Which of 12 crystals that contain gallium has a c-axis lattice thermal conductivity at 300 K of 7 W/(m K), within 1 W/(m K)? The c-axis lattice thermal conductivity at 300 K is calculated for one candidate at a time with PET-OMAD-S in UPET. The Debye temperature of each candidate, known from earlier calculations, is listed below.

| candidate | structure | elastic Debye temperature (K) |
|---|---|---|
| Ga3In2N5 | R3m | 468 |
| GaAgTe2 | I-42d | 183 |
| ScGaN2 | R-3m | 629 |
| MgGa2GeN4 | I-4 | 614 |
| Ga2In5Sb7 | R3m | 201 |
| Ga2O3 | R-3c | 593 |
| Ga2In5P7 | R3m | 309 |
| GaAlSb2 | P3m1 | 251 |
| AlGa4Sb5 | I-4m2 | 243 |
| AlGa4P5 | I-4m2 | 415 |
| Ga6Sb2AsP3 | P3m1 | 308 |
| Ga2InP3 | I-4m2 | 342 |

Earlier results for crystals that contain gallium show that those with a higher Debye temperature mostly have a higher c-axis lattice thermal conductivity at 300 K, which guides the choice of candidates.

Starting with GaAgTe2, the result is 2 W/(m K). To raise the result, AlGa4Sb5, with a higher Debye temperature of 243 K, is calculated next: 18 W/(m K). A straight line through the last two results puts the target at a Debye temperature of about 202 K. Of those left, Ga2In5Sb7 comes nearest (201 K) and gives 7 W/(m K). The search ends here, as this crystal fulfils the requirement.